## Determination of the biaxial strain in the (10-10) plane at which MgZn7O8 (R3m) attains a target volume per atom

The aim was to find the biaxial strain in the (10-10) plane for which the volume per atom of MgZn7O8 (R3m) equals 11.64 Å³ to within 0.01 Å³. To this end, rigid-ion Morse calculations were run with LAMMPS 22 Jul 2025. No runs can be carried out except at -1.5, -1, -0.5 and 0 %.

The starting point was 0 %, for which 11.71 Å³ was found.

A value that is too high has been obtained up to this point. Since stretching a crystal usually gives it more volume, the setting -1 % is selected next, and the result is 11.61 Å³.

A straight line through the last two runs reaches the target at about -0.70 %. The nearest available setting, -0.5 %, was used next and gave 11.66 Å³.

The target of 11.64 Å³ is bracketed by the results for -1 % and -0.5 %, two neighbouring settings, yet it is not met within the tolerance by either. Of the two, -0.5 % comes closest, with 11.66 Å³. If a straight line is drawn between the results, the target is reached at about -0.70 %.